**Searching crystals of space group Pnma for a wanted band gap**

Question: which of the 8 crystals of space group Pnma reaches a band gap of 1.6 eV, within 0.1 eV? It is answered by calculating one candidate at a time with LDA in VASP 6.6.1. All structures come from an earlier relaxation with PBE+D3(BJ), a different method.

The mean atomic mass of each candidate is already known:

```
candidate  mean atomic mass (u)
BiSCl                        92
Sb2Se3                       96
Sb2Te3                      125
GeF2                         37
BiClO                        87
BiSeCl                      108
WTeSe                       130
Bi2S3                       103
```

For crystals of space group Pnma, earlier results suggest that a higher mean atomic mass mostly comes with a smaller band gap. The candidates are picked with this in mind. Starting with GeF2, the result is 4.0 eV. To bring the value down, BiSCl is taken next, since its mean atomic mass is higher (92 u). The result is 1.6 eV. That matches the target of 1.6 eV, and the search stops after two runs.